The aim was to find, among 10 crystals that contain selenium, a crystal with a minimum direct gap of 0.98 eV within 0.05 eV. Calculations used SCAN+rVV10 in VASP, one candidate after another. Structural relaxation had been done with r2SCAN before these calculations.

The mean atomic mass of each candidate is known and given in the table.

```json
[
  {"candidate": "ZnCdSe2", "structure": "Pmn2_1", "mean atomic mass (u)": 84},
  {"candidate": "CuSeCN", "structure": "P6_3mc", "mean atomic mass (u)": 42},
  {"candidate": "CuBSeS", "structure": "P-4", "mean atomic mass (u)": 46},
  {"candidate": "AlCuSe2", "structure": "I-42d", "mean atomic mass (u)": 62},
  {"candidate": "CdSn5Se6", "structure": "C2/m", "mean atomic mass (u)": 98},
  {"candidate": "ZrZnCu2Se4", "structure": "I-42m", "mean atomic mass (u)": 75},
  {"candidate": "AlCuSeS", "structure": "P-4", "mean atomic mass (u)": 50},
  {"candidate": "TiZnCu2Se4", "structure": "I-42m", "mean atomic mass (u)": 70},
  {"candidate": "BeAg2SnSe4", "structure": "I-4", "mean atomic mass (u)": 82},
  {"candidate": "GaCuSeS", "structure": "P-4", "mean atomic mass (u)": 61}
]
```

For crystals that contain selenium, earlier results show that the minimum direct gap is mostly smaller where the mean atomic mass is higher. The search made use of this.

For AlCuSe2, the first candidate, the minimum direct gap is 1.42 eV.

To lower the result, we chose ZrZnCu2Se4, whose mean atomic mass is higher (75 u). This gives 0.98 eV.

It is therefore the crystal we were looking for. The search took two runs.